A set band gap sought among crystals of three elements

Aim of this series: pick out, from 11 crystals of three elements, a crystal with a band gap of 4.07 eV within 0.20 eV, calculating one candidate at a time with SCAN in GPAW. The calculations started from structures already relaxed with PBEsol. Known beforehand, the mean atomic mass of each candidate is listed below.

| candidate | structure | mean atomic mass (u) |
|---|---|---|
| ZrSiC2 | P3m1 | 36 |
| GaInS3 | R3c | 56 |
| SrTiO3 | cubic perovskite | 37 |
| Ti3PtSi4 | Pm | 56 |
| Al2GaP3 | Imm2 | 36 |
| Zn3HgS4 | P3m1 | 66 |
| LiTaO3 | Cmcm | 47 |
| WSiC2 | P3m1 | 59 |
| CaCd2Sb2 | P-3m1 | 102 |
| Li4GeO4 | P-1 | 18 |
| Si2SnO6 | C2 | 30 |

Among crystals of three elements, a higher mean atomic mass had mostly gone with a smaller band gap in earlier results. The search was steered by this. Run 1 was on SrTiO3. The band gap came to 2.34 eV. Result too low. Moved to a lower mean atomic mass with Li4GeO4 (18 u): 4.57 eV. A linear estimate gave a mean atomic mass of about 22 u for the target. Among the remaining crystals, Si2SnO6 (30 u) came nearest. It gave 3.98 eV. Its result lay within the tolerance, so this was the crystal looked for. The search ended after three runs.